For InCuAg2 (P3m1), we search for the pressure at which the lattice parameter c equals 27.380 Å within 0.030 Å. All runs use PET-OMAD-S in UPET. The set of possible settings consists of 0, 2, 4 and 6 GPa and nothing in between.

We start at 4 GPa and obtain 26.961 Å. The current result is too low. We use the fact that pressure usually shortens the lattice parameters and choose 0 GPa as the next setting. This run gives 27.382 Å.

This matches the target 27.380 Å within the tolerance, so no further run is needed. The search uses two runs. Between the runs, an interpolation places the exact value of 27.380 Å near 0.02 GPa.